# Selection by minimum direct gap within crystals of three elements

Among 8 crystals of three elements, a crystal is sought whose minimum direct gap lies within 0.07 eV of 0.72 eV. The minimum direct gap is obtained candidate by candidate from revTPSS calculations in VASP.

The table below records the volume per atom of the candidates, taken from earlier calculations.

```
candidate	volume per atom (Å³)
B2SbAs (P-4m2)	15.80
ScAuO2 (P6_3/mmc)	13.94
BeSnAs2 (R3m)	22.35
Ga2AsP (P3m1)	21.54
ScAl2N3 (P3m1)	11.86
B4SbP3 (Amm2)	13.13
Mg3CdO4 (Pm)	13.07
ZrTi3O8 (Immm)	11.21
```

The choice among the candidates draws on earlier results for crystals of three elements, in which those with a larger volume per atom mostly have a smaller minimum direct gap. The search started from Mg3CdO4, for which the calculated minimum direct gap is 1.70 eV. Because the result is too high, a candidate with a larger volume per atom followed, namely B2SbAs with 15.80 Å³. The calculated value is 0.73 eV. This crystal is therefore the one sought, and the search is concluded after two runs.